Aim of this experiment: find the pressure that brings the minimum direct gap of Li3Sb (Fm-3m) to 2.77 eV (tolerance 0.03 eV). Method: PBE, as implemented in VASP. Each run must use one of the settings 0, 1.5, 3 and 4.5 GPa. Other settings are not available.

At 0 GPa, the first calculation gives 2.26 eV.

We started at the edge of the range of settings, and the value obtained there falls short of the target. This leaves only one side open. The second step therefore takes 3 GPa, and the calculation returns 2.78 eV. The target is reached within the tolerance after two runs, and the search is complete.